A target minimum direct gap among crystals that contain germanium

Using LDA (VWN) in FLEUR, the minimum direct gap is calculated candidate by candidate until one of the 10 crystals that contain germanium comes within 0.04 eV of 0.67 eV. Before these calculations, the crystal structures had been relaxed with rVV10.

The following table lists the known mean atomic mass of each candidate.

| candidate | structure | mean atomic mass (u) |
|---|---|---|
| Ge2SeS | Pmc2_1 | 64.07 |
| Sc2Ge2O5 | P-3m1 | 35.02 |
| Sc2Ge2S5 | P-3m1 | 43.94 |
| GeSb2Te4 | R-3m | 118.08 |
| GeBiSb3S7 | P3m1 | 72.61 |
| GeSnTe2 | Pmn2_1 | 111.63 |
| GeTe | Pnma | 100.11 |
| GeSnS2 | Pmn2_1 | 63.86 |
| Sc2Ge2Te5 | P-3m1 | 97.02 |
| GeBi2Sb2Te7 | P-3m1 | 135.61 |

Within crystals that contain germanium, earlier results point to a smaller minimum direct gap for those with a higher mean atomic mass, in most cases. This serves as a guide in the search.

The search begins with GeBi2Sb2Te7, which gives 0.25 eV. The result falls short of the target. Moving to a lower mean atomic mass, the next candidate is GeTe (100.11 u), which gives 0.68 eV. This crystal is the one that was looked for, found after two runs.